Among 9 crystals of three elements, I searched for one whose minimum direct gap is 1.85 eV to within 0.10 eV. Each candidate was calculated separately with vdW-DF-cx in SIESTA. Structural relaxation was done separately, with HSE06, before these runs.

Known mean atomic mass of the candidates:

```
candidate  structure  mean atomic mass (u)
AlBN2            R3m                 16.45
GaInP2          P3m1                 61.62
BiFeO3           R3c                 62.56
Cd2SeS         I-42d                 83.96
CaSi2O5         C2/c                 22.03
CdZnS2         I-42d                 60.48
CaGe2O5         C2/c                 33.17
SrMg2As2       P-3m1                 57.21
ScBN2           P3m1                 20.95
```

For crystals of three elements, earlier results show that a higher mean atomic mass mostly goes with a smaller minimum direct gap, and I choose the next candidate on that basis. Starting candidate: BiFeO3, result 0.89 eV. Since the value falls short of the target, I took SrMg2As2, whose mean atomic mass is lower at 57.21 u. The result was 1.66 eV. To bring the value up, I picked CaGe2O5, with a lower mean atomic mass (33.17 u), and got 2.72 eV. After three runs, I am ending the search without a match. Based on the results so far and the rule guiding the search, the crystal I am looking for should have a mean atomic mass between 33.17 u and 57.21 u, but none of the untried candidates falls in that range. The closest result was that of SrMg2As2, with 1.66 eV.